The question for AlInP2 (P-4m2) is at which share of P replaced by As its band gap reaches 2.053 eV, within 0.050 eV. We answer it with HSE06@PBE calculations in GPAW 26.7.0. Before these calculations, the structures had already been relaxed with PBEsol. The setup allows runs at 0, 25, 50, 75 and 100 % only, and nothing in between.

Our first calculation was done at 100 %. It gives 1.378 eV. The first run already used the setting at the end of the range, and its value came out too low. Only settings on one side remain, so the next run used 50 %, which gave 1.795 eV. The last two runs define a straight line that crosses the target at about 19 %. At 25 %, the closest setting we can use, the result is 2.039 eV. This result is inside the tolerance, so the search is complete.